## Setting the band gap of Pd2TeSeS2 (P2_1) by share of Pd replaced by Pt

Task: find the share of Pd replaced by Pt at which the band gap of Pd2TeSeS2 (P2_1) reaches 0.858 eV, within 0.010 eV. Calculations use PBEsol in the unnamed plane-wave code. The run grid is fixed at 0, 25, 50, 75 and 100 %. Points between these settings cannot be run.

We begin at 100 % and get 0.923 eV. Run one was made at an extreme setting and came out too high. That leaves settings on one side only. 50 % is next, with a result of 0.829 eV.

By a straight line through the last two results, the target lies at about 65 %. Closest setting: 75 %. It gives 0.861 eV. This is within the tolerance. The search ends after three runs.

Run log, in chronological order:

| share replaced (%) | band gap (eV) |
|---|---|
| 100 | 0.923 |
| 50 | 0.829 |
| 75 | 0.861 |